**Which biaxial strain in the (001) plane sets the density of states near the Fermi level of CoPd (Pmma) to a given value**

Question: at what biaxial strain in the (001) plane does the density of states near the Fermi level of CoPd (Pmma) reach 1.076 states/eV per atom, within 0.010 states/eV per atom? I answered this with PBEsol calculations in FLEUR MaX-R8.1. There are no runs outside -3, -1.5, 0, +1.5 and +3 %, so intermediate settings cannot be checked.

Starting at +3 % gives 1.184 states/eV per atom.

Too high at the extreme setting means the remaining settings are all on one side. The next run uses 0 % and returns 1.077 states/eV per atom.

That is close enough to 1.076 states/eV per atom to be within the tolerance, so no further runs are needed.